We look among 9 crystals of four elements for one with a maximum zone-centre phonon frequency without LO shift of 410.0 cm⁻¹, within 20.0 cm⁻¹. Each candidate is calculated separately with MACE-MPA-0 in MACE.

The table below lists the mean nearest-neighbour distance for each candidate, taken from earlier calculations.

```
candidate	structure	mean nearest-neighbour distance (Å)
SrCuSnO4	I4mm	2.09
TiCoSiGe	Pmn2_1	2.42
ZrHf2NbN4	Pmm2	2.23
HfTiPb2O6	I4/m	2.14
LaLu2YO6	P4/mmm	2.27
CaHfTa2O8	P2	1.98
ZnAlInO4	Imma	1.99
Al2Ga2PN3	Cm	1.99
MnZnAlCu	P4mm	2.60
```

Earlier results for crystals of four elements show that those with a larger mean nearest-neighbour distance mostly have a lower maximum zone-centre phonon frequency without LO shift. We use this to decide which candidate to try next.

The first calculation, for LaLu2YO6, gives 787.0 cm⁻¹. That is too high, so the next candidate has a larger mean nearest-neighbour distance: MnZnAlCu, with 2.60 Å. It gives 297.7 cm⁻¹. As the value falls short of the target, the next candidate is chosen with a smaller mean nearest-neighbour distance. This is TiCoSiGe (2.42 Å), which yields 328.6 cm⁻¹. The search ends here without a match. From the results so far and the rule we used to guide the search, the crystal we want should have a mean nearest-neighbour distance between 2.27 Å and 2.42 Å, but none of the untried candidates falls in that range. The closest result was that of TiCoSiGe, at 328.6 cm⁻¹.